Calculations with PBE in SIESTA 5.4.2 are used to find the biaxial strain in the (0001) plane that gives SiC2 (P3m1) a mean nearest-neighbour distance of 1.715 Å, with a tolerance of 0.002 Å. Runs are available at -3.6, -2.4, -1.2 and 0 % and at no intermediate or further settings.

The first calculation is done at −1.2 % and gives 1.724 Å.

So far the result is too high. From physics, stretching a crystal usually moves its atoms apart. Accordingly, −2.4 % was run next, and it gave 1.714 Å. The result is within the tolerance, which ends the search. In total, two runs were needed.